# Target minimum optical phonon frequency: a search over crystals of the Cu3Au type

Target: a minimum optical phonon frequency of 150.25 cm⁻¹, within 5.00 cm⁻¹, among 13 crystals of the Cu3Au type. Candidates are computed one by one using WC in SIESTA.

Below are the mean nearest-neighbour distances of the candidates, as found in earlier calculations.

```
candidate  mean nearest-neighbour distance (Å)
InAg3                                    2.952
FeAu3                                    2.840
Ag3Sn                                    2.968
Ni3Si                                    2.457
BaIn3                                    3.494
Ni3Ge                                    2.502
Li3Cu                                    2.746
SrIn3                                    3.386
NiAu3                                    2.801
Ni3Ru                                    2.511
TiPd3                                    2.737
NaIn3                                    3.287
Li3Ti                                    2.916
```

The choice is guided by earlier results for crystals of the Cu3Au type: where the mean nearest-neighbour distance is larger, the minimum optical phonon frequency is mostly lower.

First up is BaIn3: 30.31 cm⁻¹. Too low. Next is NiAu3, with the smaller mean nearest-neighbour distance of 2.801 Å, giving 101.61 cm⁻¹. Since the value is too low, we pick Ni3Ru with its smaller mean nearest-neighbour distance (2.511 Å) and obtain 175.29 cm⁻¹. Above the target, hence TiPd3 next, whose mean nearest-neighbour distance of 2.737 Å is larger. Result: 153.11 cm⁻¹. That matches 150.25 cm⁻¹ within tolerance, and this crystal is the one looked for, found after four runs.